For PbSbAsO6 (P-31c), the band gap depends on biaxial strain in the (0001) plane. The aim is a value of 2.191 eV, within 0.040 eV. The calculations are done with PBEsol in Quantum ESPRESSO. The settings at which a calculation may be performed are restricted to -2.4, -1.2, 0, +1.2 and +2.4 %.

At 0 %, the first run yields 1.988 eV.

The value is below the target. The direction is not yet known. A second run at +1.2 % gives 1.776 eV.

A linear estimate from the last two runs points to about −1.1 %. The run at −1.2 % is the nearest possible. Its value is 2.193 eV.

The target is met within the tolerance. That ends the search after three runs.